Determination of the pressure at which CdPtH6 (R-3) attains a target lattice parameter a

It was to be determined at which pressure the lattice parameter a of CdPtH6 (R-3) comes to 4.4182 Å within 0.0100 Å. Calculations were performed with VASP 6.6.1 at the PBEsol level. Runs are available at 0, 1.5, 3 and 6 GPa only.

At 0 GPa, a value of 4.5431 Å was obtained in the first run.

A value that is too high has been obtained up to this point. Since pressure usually shortens the lattice parameters, the setting 1.5 GPa is selected next, and the result is 4.4736 Å.

Drawing a straight line through the last two points yields about 2.7 GPa for the target. The next run was therefore performed at 3 GPa, giving 4.4206 Å.

This lies within the tolerance, and the search is ended.

A record of the runs, in the order in which they were made, is given below.

<table>
<tr><th>pressure (GPa)</th><th>a (Å)</th></tr>
<tr><td>0</td><td>4.5431</td></tr>
<tr><td>1.5</td><td>4.4736</td></tr>
<tr><td>3</td><td>4.4206</td></tr>
</table>